Using r2SCAN in the unnamed code, we calculate the mean nearest-neighbour distance of 11 crystals of two elements one by one until a value of 2.670 Å, within 0.040 Å, is found.

The candidates and their known mean atomic mass are as follows.

| candidate | structure | mean atomic mass (u) |
|---|---|---|
| NbN | Cm | 53 |
| MoN | NiAs type | 55 |
| La2Ag17 | R-3m | 111 |
| LaN | wurtzite | 76 |
| GdB6 | Pm-3m | 32 |
| TaCu | WC type | 122 |
| MnNi3 | Cu3Au type | 58 |
| W3Mo | Cmcm | 162 |
| GeO2 | C222_1 | 35 |
| TaNb | Cmmm | 137 |
| BaSr | CsCl type | 112 |

Earlier results for crystals of two elements show that those with a higher mean atomic mass mostly have a larger mean nearest-neighbour distance. This guides the choice of candidates.

The calculation begins with NbN and yields 2.088 Å. Being below the target, the result calls for a higher mean atomic mass. The next candidate, La2Ag17 at 111 u, gives 2.845 Å. Since the result exceeds the target, the next candidate has a lower mean atomic mass. This is LaN (76 u), which gives 2.445 Å. The search ended without a match. The results so far and the rule that guided the search place the wanted crystal at a mean atomic mass between 76 u and 111 u, but none of the untried candidates falls in that range. The closest value came from La2Ag17, at 2.845 Å.